Of 8 crystals of three elements, we looked for one with a minimum direct gap of 4.98 eV to within 0.10 eV, calculating the minimum direct gap with HSE06@PBE in GPAW for one candidate at a time. Before these calculations, the crystal structures were relaxed with PBE.

For guidance, the mean atomic mass was already available for every candidate, as listed.

| candidate | mean atomic mass (u) |
|---|---|
| SiPbC2 (P-4m2) | 64.83 |
| TaNbO5 (Cmcm) | 50.55 |
| Ga4GeO8 (C2/m) | 36.89 |
| Al5GaN6 (P31m) | 24.06 |
| CsSbSe2 (P2/c) | 103.15 |
| Tl3AsSe3 (R3m) | 132.14 |
| Be2TeSe (P-4m2) | 56.15 |
| CaMgS2 (R-3m) | 32.13 |

For crystals of three elements, a higher mean atomic mass had mostly come with a smaller minimum direct gap in earlier results, so the search followed that trend.

First, Tl3AsSe3 was calculated and gave 1.43 eV. The value fell short of the target, so we moved to a lower mean atomic mass and took CaMgS2 (32.13 u), which gave 4.64 eV. This was too low, so the next candidate had a lower mean atomic mass: Al5GaN6, at 24.06 u. It gave 4.95 eV. This crystal was the one sought, which ended the search.